We search among 9 crystals that contain nitrogen for one with a longitudinal speed of sound of 9.789 km/s within 0.100 km/s, computing one candidate at a time with PET-OMat-S in UPET. Each candidate comes with a known mean atomic mass, as listed here:

```
candidate,structure,mean atomic mass (u)
Sc2GaN3,P-3m1,33.61
ZrTi6C2N5,Cm,33.75
Ti4CN3,Pm-3m,30.69
ScAl2InN4,P4/mmm,33.72
Zr3TiN4,Pm-3m,47.20
ZrCrCN,R3m,42.31
ZrHf2TiN4,Cm,69.01
Ca6SnBiN2,Fm-3m,59.62
HfMo2N3,C2/m,68.74
```

Among crystals that contain nitrogen, a higher mean atomic mass has mostly gone together with a lower longitudinal speed of sound in earlier results, and the search makes use of this.

The first candidate is ZrTi6C2N5, and its longitudinal speed of sound comes out as 9.270 km/s.

The result lies below the target. We move to a lower mean atomic mass and choose Ti4CN3 (30.69 u), which yields 9.751 km/s.

This crystal matches the target of 9.789 km/s, and the search stops after two runs.